### The strain along [11-20] under uniaxial stress required for a chosen volume per atom in Mg2Cd4Te3Se3 (P3m1)

At which strain along [11-20] under uniaxial stress does the volume per atom of Mg2Cd4Te3Se3 (P3m1) come to 30.405 Å³, to within 0.010 Å³? We answer this question with PBEsol calculations in VASP. The search is restricted to the settings at which runs can be performed, namely -2.4, -1.6, -0.8 and 0 %.

Starting at -0.8 %, we obtain 30.580 Å³. Because stretching a crystal usually gives it more volume, a result that is too high tells us on which side of the current setting to look. The next run uses -1.6 % and yields 30.498 Å³. A straight line through the last two runs reaches the target at about -2.51 %. The nearest available setting is -2.4 %, which gives 30.411 Å³. The result is within the tolerance, so the target of 30.405 Å³ is met and no further runs are needed.